# Tuning the lattice parameter a of Si (R-3) by share of Si replaced by As

The target was a lattice parameter a of 9.3683 Å for Si (R-3), with a tolerance of 0.0060 Å, and the setting to find was the share of Si replaced by As. All runs used PBEsol in VASP. Runs were possible at 0, 3.12, 6.25 and 12.5 % and at no other settings.

I started at 6.25 %, which gave 9.4337 Å.

Too high, and one point was not enough to know the direction. A second run at 3.12 % gave 9.4014 Å.

Still not far enough, though the direction was right, so I continued to 0 %. That gave 9.3685 Å.

Since that was close enough to 9.3683 Å, no further runs were needed.